For GaInSb2 (C2), a lattice parameter b of 6.296 Å is targeted, with a tolerance of 0.001 Å. The share of Sb replaced by Se is varied, and each setting is calculated with PET-MAD-S 1.6+D3(BJ) in UPET. The available runs cover the settings 0, 5.56, 8.33 and 16.67 %. No other setting can be run.

The first run, at 5.56 %, gives 6.287 Å. Since the value is too low and one run gives no direction, the next run is at 0 %. It yields 6.296 Å. The result meets the target of 6.296 Å within the tolerance. No further run is needed, and the search ends after two runs.